# Ga3In2As3P2 (Imm2): search over strain along [001] under uniaxial stress for a target band gap

Target for Ga3In2As3P2 (Imm2): a band gap of 0.374 eV, within 0.006 eV. I change the strain along [001] under uniaxial stress and calculate each setting with PBEsol in VASP. I can only run the calculations at -4.5, -3, -1.5 and 0 %.

Run 1 at 0 %: 0.269 eV.

My starting point was already at the end of the range, and the result there was too low. That leaves only one direction to go, so the next run was -3 %, which gave 0.371 eV. Close enough to 0.374 eV. Search done.